### The band gap of Li2TaSbO6 (P4/m) as a function of pressure

Target: a band gap of 1.892 eV for Li2TaSbO6 (P4/m), within 0.020 eV. Setting: pressure. Method: PBE in CP2K. Calculations are available only at 0, 3, 6 and 12 GPa.

A first run at 3 GPa yields 1.551 eV. The value lies below the target. A second run, at 6 GPa, gives 1.672 eV and shows the direction. A straight line through the last two points meets the target near 11.5 GPa. We take 12 GPa, the nearest setting, which gives 1.894 eV. The result lies within the tolerance. The search ends after three runs.